The question is at which pressure the lattice parameter c of HfTiS2O2 (Cmmm) reaches 3.0723 Å, within 0.0050 Å. Calculations with PBEsol in ABINIT 10.8.3 answer it. Runs are available only at 0, 4, 8, 12 and 16 GPa.

The first run, at 0 GPa, gives 3.1432 Å. So far the result is too high. Because pressure usually shortens the lattice parameters, the search moved to 4 GPa. That run gave 3.1171 Å. The last two runs, joined by a straight line, point to about 10.9 GPa. The next run is at 12 GPa, the nearest setting. It gives 3.0709 Å. The target of 3.0723 Å is reached within the tolerance. The search ends here after three runs.